Selection of a crystal with a chosen band gap from crystals that contain titanium

The search concerns 14 crystals that contain titanium. The aim is to find one with a band gap of 4.084 eV ± 0.200 eV, calculating the candidates one at a time with WC in PySCF 2.15.1. Relaxation of the structures was done separately, with PBEsol, before the present calculations. Listed below is the mean atomic mass, already available, for each candidate.

| candidate | structure | mean atomic mass (u) |
|---|---|---|
| HfTiO4 | P4/nbm | 48 |
| TiSnO3 | cubic perovskite | 43 |
| TiCu | P4/mmm | 56 |
| TiO2 | P4_2/mnm | 27 |
| TiO2 | fluorite | 27 |
| EuTiO3 | cubic perovskite | 50 |
| YbTiWO6 | P4mm | 56 |
| SrTiO3 | Amm2 | 37 |
| BaSrTi2O6 | Amm2 | 42 |
| HfTi | WC type | 113 |
| TiPtGe | half-Heusler | 105 |
| TiSiO4 | F-43m | 23 |
| TiSiO4 | I-4 | 23 |
| TiCuSn | P6_3mc | 77 |

For crystals that contain titanium, earlier results indicate that the band gap is mostly smaller where the mean atomic mass is higher. This serves as a guide.

For the first candidate, TiSnO3, the calculated band gap is 0.916 eV. The result falls short of the target. The next candidate should have a lower mean atomic mass, and TiSiO4 (I-4), at 23 u, is chosen. It yields 4.053 eV. This is the crystal sought. The search ends after two runs.